## Worked example: which of the crystals that contain oxygen has the wanted band gap

Our target is a band gap of 3.496 eV, with a tolerance of 0.100 eV. The candidates are 11 crystals that contain oxygen. We compute their band gaps one by one with MS2 in GPAW. The crystal structures were relaxed beforehand with PBEsol.

The table below gives the known mean atomic mass of every candidate.

| candidate | mean atomic mass (u) |
|---|---|
| ZnCdW2O8 (P2) | 56.1 |
| ZnCdWMoO8 (P2) | 48.8 |
| SiO2 (P3_121) | 20.0 |
| SnSiO4 (I4_1/amd) | 35.1 |
| ZnIn4CdO8 (F-43m) | 54.6 |
| ZnAl4CdO8 (F-43m) | 29.6 |
| HfGe2SnO8 (I-4m2) | 47.5 |
| TaNbO5 (Pmm2) | 50.6 |
| Cu2O (Pn-3m) | 47.7 |
| SrSb2O6 (P-31m) | 47.5 |
| RbScO2 (R-3m) | 40.6 |

Earlier results for crystals that contain oxygen show a trend. Those with a higher mean atomic mass mostly have a smaller band gap. We use this to guide the choice.

First we take ZnIn4CdO8. Its band gap is 1.280 eV. This is too low. So we choose a crystal with a lower mean atomic mass: SnSiO4, with 35.1 u. It gives 2.760 eV. From the last two points, a straight line predicts a mean atomic mass of roughly 25.4 u. The nearest remaining crystal is ZnAl4CdO8, with 29.6 u. It yields 3.424 eV. The tolerance is met. We have found the crystal after three runs.